For TiSi (Pnma), the density depends on the biaxial strain in the (100) plane. We look for the setting that gives 4.220 g/cm³, within 0.010 g/cm³, using PET-OMAD-S in UPET 0.3.1. Only a fixed set of settings can be run: -2.4, -1.2, 0, +1.2 and +2.4 %.

Our first run is at 0 %. It yields 4.347 g/cm³.
Here the result is too high. Since stretching a crystal usually lowers its density, we can tell where to look rather than guess. The next run uses +1.2 %, and it yields 4.286 g/cm³.
The last two runs define a straight line. It meets the target at about +2.5 %, so we take the nearest setting, +2.4 %. The result is 4.226 g/cm³.
That is close enough to 4.220 g/cm³, and we can stop here.